Our goal: tune the biaxial strain in the (0001) plane until the in-plane stress of Ti2Sn (P6_3/mmc) comes to 2.576 GPa, to within 0.300 GPa. Each run is a PET-OMat-S calculation done in UPET. Keep in mind that runs are possible only at -1, -0.5, +0.5 and +1 %, and at no other setting.

We begin at -0.5 %, which gives -1.524 GPa.

The result is too low. It helps to recall that more stretching needs more tensile stress. Following that, we try +1 %, which gives 2.746 GPa.

This result is close enough to the target of 2.576 GPa, which ends the search.

Interpolating between the runs, the value of exactly 2.576 GPa would sit at about +0.940 %.